Runs with Tersoff in LAMMPS 22 Jul 2025 were made to find the biaxial strain in the (0001) plane at which SiC (R3m) had a density of 3.479 g/cm³, within 0.010 g/cm³. Calculations could be carried out only at -2, -1, 0, +1 and +2 %.

The search began at 0 %, which gave 3.398 g/cm³. At this point the result was too low. It is known that stretching a crystal usually lowers its density. The search therefore moved to −2 %, which gave 3.482 g/cm³. The tolerance was met at this point, and the search ended.